In this section I try to find which of 13 crystals of three elements has an effective hole mass of 2.22 mₑ to within 0.05 mₑ, calculating the effective hole mass of one candidate after another with mBJ in VASP. The crystal structures used here had already been relaxed with r2SCAN before these calculations were carried out.

The minimum direct gap of each candidate is already known from earlier calculations and is listed in the table below.

| candidate | structure | minimum direct gap (eV) |
|---|---|---|
| TaInO4 | Cmmm | 4.05 |
| ZnSe3C | R-3c | 1.08 |
| RbGeI3 | R3m | 1.14 |
| Zn6Te5S | P31m | 2.24 |
| MgCdO2 | Pmmn | 3.33 |
| Zn5HgSe6 | Pm | 1.90 |
| ScGa3N4 | Pm | 3.44 |
| In3AsP2 | Pmm2 | 1.14 |
| GaInS2 | I222 | 0.60 |
| ZnGeP2 | I-42d | 2.10 |
| Al4As3P | R3m | 2.82 |
| Li7VO6 | R3 | 2.88 |
| V2ZnO6 | C2/m | 2.71 |

Among crystals of three elements, previous results suggest that when the minimum direct gap is larger, the effective hole mass is mostly larger too, so this relation was used to select candidates.

Starting with ZnSe3C, the effective hole mass comes out as 0.58 mₑ. This is too low, so the next candidate should have a larger minimum direct gap: TaInO4, with a minimum direct gap of 4.05 eV, which gives 2.25 mₑ. This is close enough to the target of 2.22 mₑ, so this crystal is the one that was sought, found after two runs.